This entry searches 12 crystals that contain nitrogen for one with a density of 5.886 g/cm³, within 0.400 g/cm³. Candidates are calculated one by one with MS0 in VASP.

For every candidate, the mean atomic mass is already known. It is listed below.

| candidate | structure | mean atomic mass (u) |
|---|---|---|
| Si4CN3 | Cmmm | 20.80 |
| SrTaNO2 | P4mm | 62.91 |
| CsZn4AsN2 | P4/mmm | 62.17 |
| Hf2N | Pnnm | 123.66 |
| HfTiN2O | I4mm | 54.07 |
| LuZrN2 | R-3m | 73.55 |
| SiN | Pnnm | 21.05 |
| Ti2N2O | Cmc2_1 | 27.95 |
| TaWN2 | P-6 | 98.20 |
| Zr2N2O | I4/mmm | 45.29 |
| Nb4CN3 | Cmmm | 53.21 |
| Zr4CN3 | Cmmm | 52.37 |

Earlier results for crystals that contain nitrogen show that a higher mean atomic mass mostly goes with a higher density. This guides the choice.

1. TaWN2 is calculated first. It gives 14.663 g/cm³.
2. Too high, so the search moves to a lower mean atomic mass. SiN has 21.05 u and gives 2.804 g/cm³.
3. A straight line through the last two points meets the target near a mean atomic mass of 41.10 u. Among those left, Zr2N2O is nearest with 45.29 u. Its result is 4.243 g/cm³.
4. A straight line through the last two results puts the target at a mean atomic mass of about 72.97 u. Of the candidates left, LuZrN2 comes nearest, with 73.55 u. It gives 9.735 g/cm³.
5. By a straight line through the two latest results, the target lies near a mean atomic mass of 53.74 u. HfTiN2O is closest among the rest, at 54.07 u, and gives 5.748 g/cm³.

This is the one that was looked for, with the target of 5.886 g/cm³ met.